### Search over strain along [010] under uniaxial stress for a target minimum direct gap of Zn3CdTeSe3 (Cm)

Using GPAW 26.7.0 with HSE06@PBE, I looked for the strain along [010] under uniaxial stress at which the minimum direct gap of Zn3CdTeSe3 (Cm) came to 1.059 eV, allowing a deviation of 0.010 eV. All structures had been relaxed with PBEsol first, and the calculations here were done on those. Runs were possible at -3.6, -2.4, -1.2 and 0 % and at no other settings.

The first run, at -1.2 %, gave 1.144 eV. Too high, and one point was not enough to know the direction. A second run at -2.4 % gave 1.063 eV. Since that was close enough to 1.059 eV, no further runs were needed.